Which of 9 crystals of space group Pm-3m has a density of 2.3 g/cm³, to within 0.3 g/cm³? Calculations with PBEsol in ABINIT, one candidate at a time, answer this.

For every candidate, the mean atomic mass is known in advance and is listed below.

```
candidate  mean atomic mass (u)
Na3LiF4                    19.0
Lu3TiN4                    78.6
Zr4O                       76.2
GaW3C                     126.7
Ca3PCl3                    36.8
Ba3MgO                     90.5
Sb                        121.8
La3YN                     103.9
Ga3AlN4                    36.5
```

Earlier results for crystals of space group Pm-3m show that those with a higher mean atomic mass mostly have a higher density, which guides the choice. For Sb, the first candidate, the calculated density is 7.0 g/cm³. This is above the target, so we move to a crystal with a lower mean atomic mass, namely Zr4O (76.2 u), which gives 7.0 g/cm³. Since the value is too high, a crystal with a lower mean atomic mass comes next. That is Ca3PCl3, at 36.8 u, and it yields 2.4 g/cm³. This crystal is the one sought, which ends the search after three runs.